Matching a wanted formation energy among crystals that contain zinc

We look among 11 crystals that contain zinc for a formation energy of -0.44 eV/atom, within 0.09 eV/atom. The formation energy is computed for a single candidate at a time, using WC in SIESTA 5.4.2. The volume per atom of every candidate is already known from earlier calculations. Here they are.

| candidate | volume per atom (Å³) |
|---|---|
| ZnAlSbSe (R3m) | 26.55 |
| Zn5SeS4 (Cm) | 20.21 |
| ZnGeN2 (I-42d) | 11.45 |
| MgZn2CdO4 (I-42m) | 12.92 |
| Zn3MoN4 (P2_1) | 12.36 |
| ZnGeO2 (Pmc2_1) | 14.67 |
| Ba2ZnB2O6 (R-3m) | 12.30 |
| Hf2ZnCdO6 (R3) | 12.13 |
| ZnAg2SnS4 (Aem2) | 22.81 |
| Zn2TeSe (P4/mmm) | 21.05 |
| MgZn3O4 (Pm) | 11.89 |

Among crystals that contain zinc, a larger volume per atom mostly goes with a higher formation energy, according to earlier results. The search uses this to pick the next candidate.

The search begins with MgZn3O4. The calculation gives -1.84 eV/atom. That is too low. So the next crystal should have a larger volume per atom. We pick Zn5SeS4, with 20.21 Å³. It gives -0.78 eV/atom. A linear estimate points to a volume per atom near 22.88 Å³. The nearest remaining candidate is ZnAg2SnS4, with 22.81 Å³. Its result is -0.38 eV/atom. That matches the target of -0.44 eV/atom. The search ends here, after three runs.